The aim is to identify, among 10 crystals of two elements, one whose volume per atom equals 32.2 Å³ within 0.8 Å³. Each candidate is calculated separately in VASP 6.6.1 using PBEsol+D3(BJ).

For all candidates, the mean atomic mass is available in advance, as shown below.

```
candidate    structure  mean atomic mass (u)
ScGa3       Cu3Au type                 63.53
GaSb3            Fm-3m                108.75
AuW        zinc blende                190.41
PbTe         rock salt                167.40
GeI2         CdI2 type                108.81
KI           rock salt                 83.00
LaIn         CsCl type                126.86
SiC             P6_3mc                 20.05
MoTe2         P6_3/mmc                117.05
Cu2O             Pn-3m                 47.70
```

For crystals of two elements, previous results show a tendency for the volume per atom to be larger where the mean atomic mass is higher. This is used to guide the search.

The initial calculation, for LaIn, returns 28.1 Å³.

This lies below the target. With its higher mean atomic mass of 167.40 u, PbTe is calculated next and gives 32.0 Å³.

This crystal therefore meets the target of 32.2 Å³ within the tolerance and is the one sought.